# Tuning the effective electron mass of YSc2N3 (Cmcm) through the share of Sc replaced by In

To find the share of Sc replaced by In at which YSc2N3 (Cmcm) attains an effective electron mass of 0.22 mₑ, within 0.01 mₑ, we performed a series of PBE calculations with VASP 6.6.1. Since runs are possible only at 25, 50, 75 and 100 %, the answer is restricted to these values.

Starting at 50 %, we obtain 0.31 mₑ. Being too high, this result called for a second run to establish the direction of change. At 75 %, we obtain 0.29 mₑ. The last step moved the value in the right direction but not far enough, so we continued to 100 %, which gives 0.21 mₑ. This result, 0.21 mₑ at 100 %, lies within the tolerance of the target, so the search ends after three runs.